## Searching among films that contain arsenic for a given electron affinity

In this exercise, the electron affinity of 13 films that contain arsenic is calculated candidate by candidate with LAK in VASP 6.6.1, until one is found at 3.59 eV within 0.04 eV. Before these calculations, the structures were relaxed with a different method, r2SCAN.

Earlier work has established the band gap of all candidates. The values are as follows.

| candidate | crystal structure | film | band gap (eV) |
|---|---|---|---|
| InAs(110) | zinc blende | 12.9 Å | 1.1 |
| Al3AsPN(11-20) | P3m1 | 7.3 Å | 1.9 |
| In3SbAsP(100) | Imm2 | 6.5 Å | 0.5 |
| AlAs(10-10) | wurtzite | 13.9 Å | 2.1 |
| MgBe2As2(11-20) | P-3m1 | 3.8 Å | 2.2 |
| BeSiAs2(110) | I-42d | 3.8 Å | 1.6 |
| Al5As3P2(11-20) | R3m | 7.9 Å | 1.8 |
| Al2AsP(11-20) | R3m | 7.9 Å | 1.9 |
| RbAsF6(11-20) | R-3 | 7.6 Å | 6.8 |
| In3As2P(100) | Imm2 | 8.5 Å | 1.5 |
| BSi2As(110) | I-42d | 3.6 Å | 0.4 |
| Al2InBi2As(010) | Cm | 8.9 Å | 1.0 |
| Al5SbAs2P2(010) | Imm2 | 8.1 Å | 1.1 |

The choice is guided by a tendency seen in earlier results for films that contain arsenic: a larger band gap mostly goes with a smaller electron affinity. For RbAsF6(11-20), the first candidate, the electron affinity is found to be 3.25 eV. The value lies below the target, which points to a crystal with a smaller band gap. For MgBe2As2(11-20), with 2.2 eV, the result is 3.30 eV. Too low a value calls for a smaller band gap. The next candidate is Al2InBi2As(010), at 1.0 eV, and it yields 3.57 eV. This meets the requirement, and the search is complete after three runs.